### Finding a given ionisation energy within films that contain indium

One at a time, 12 films that contain indium are calculated with r2SCAN in the unnamed code until one reaches an ionisation energy of 5.114 eV, within 0.070 eV.

From earlier calculations, the candidates have the following band gaps:

```
candidate         crystal structure                    film  band gap (eV)
In3BiS6(010)                 P2_1/m                   7.7 Å          1.648
Sc2InN3(10-10)                P-3m1                   8.4 Å          0.418
AlInSbN(11-20)                 P3m1                   7.7 Å          0.195
AlGaInAs3(10-10)                  –  7 Å, As at the surface          1.264
InN(11-20)                 wurtzite                   3.6 Å          1.265
ScAl2InO6(001)               P2_1/c                   5.1 Å          2.888
In5AsP3N(010)                  Imm2                   4.1 Å          0.745
In3P2N(11-20)                  P3m1                   3.9 Å          1.924
GaInBiAs(11-20)                 R3m                  13.2 Å          0.480
In2SbAs(110)                  I-42d                   6.7 Å          0.543
GaInAs2(11-20)                 P3m1                  10.3 Å          1.253
In5P3N2(11-20)                  R3m                   3.9 Å          1.833
```

The choice draws on earlier results for films that contain indium: there, a larger band gap usually comes with a higher ionisation energy.

1. Candidate one is In3P2N(11-20), at 5.649 eV.
2. The value exceeds the target, which points to a smaller band gap. InN(11-20), with 1.265 eV, gives 5.560 eV.
3. Since the result lies above the target, In5AsP3N(010) comes next, with a smaller band gap of 0.745 eV. Its value is 5.135 eV.

After three runs, In5AsP3N(010) gives 5.135 eV, meeting the target.